Crystals of space group Cmc2_1: locating a target effective electron mass

Calculations with r2SCAN+D3(BJ) in VASP, done one candidate at a time, are used to find which of 8 crystals of space group Cmc2_1 has an effective electron mass of 0.27 mₑ within 0.02 mₑ. Below, the minimum direct gap of each candidate is given as found in earlier calculations.

```
candidate  minimum direct gap (eV)
GaInSeS2                       2.1
In2Te5                         1.2
GaInS3                         2.4
HgBr2                          2.7
BrF3                           2.9
HBr                            5.3
HCl                            6.5
HgI2                           2.4
```

Among crystals of space group Cmc2_1, a larger minimum direct gap has mostly gone with a larger effective electron mass in earlier results, and the search uses this to choose.

1. A first calculation, for BrF3, yields 1.45 mₑ.
2. With the result too high, In2Te5 is chosen for its smaller minimum direct gap of 1.2 eV. It returns 0.27 mₑ.

That value meets the target of 0.27 mₑ, so this crystal is the one looked for.